The question here is which of the 12 crystals of space group Cm comes to a mean nearest-neighbour distance of 1.8566 Å, to within 0.0300 Å. Calculations are done one candidate at a time, with PBEsol in the unnamed plane-wave code.

The candidates and their previously known mean atomic mass are listed here.

| candidate | mean atomic mass (u) |
|---|---|
| GaInP2 | 61.62 |
| ZnCd3Te2SeS | 96.11 |
| NbV3O8 | 31.14 |
| Sc2AlBN4 | 22.97 |
| ZnHg3Te2Se2 | 135.04 |
| AlBAs2 | 46.91 |
| GePbAsP | 96.43 |
| AlGaIn2As3P | 72.76 |
| Sn2P2IBr | 84.36 |
| CuAgSi4Sb6 | 84.53 |
| GaIn7Sb7N | 108.74 |
| Ta3NbO8 | 63.65 |

Earlier work on crystals of space group Cm suggests that their mean atomic masses and mean nearest-neighbour distances mostly rise together, a higher mean atomic mass going with a larger mean nearest-neighbour distance. That guided the selection here.

GePbAsP is calculated first and gives 2.5732 Å. As the result exceeds the target, the next candidate has a lower mean atomic mass. Sc2AlBN4 (22.97 u) yields 1.7611 Å. Draw a straight line through the last two results. It reaches the target near a mean atomic mass of 31.61 u. The closest remaining candidate is NbV3O8 (31.14 u), and it gives 1.8445 Å. This crystal is therefore the one sought, and the search ends here.